# Setting the band gap of GeO2 (P4_12_12) by varying the thickness of a film with (001) faces

At what thickness of a film with (001) faces does the band gap of GeO2 (P4_12_12) reach 2.002 eV, to within 0.005 eV? We answer this with PBE calculations in GPAW. Calculations are available only at 5.5, 7.3, 9.1 and 11 Å, so the answer has to be one of these settings.

A first calculation at 7.3 Å yields 1.974 eV. The value is below the target. With only one point we cannot tell the direction, so we try 9.1 Å as well, which gives 1.935 eV. This went the wrong way, and the next run is therefore at 5.5 Å, on the opposite side, giving 1.999 eV. This is within the tolerance, so the search ends here.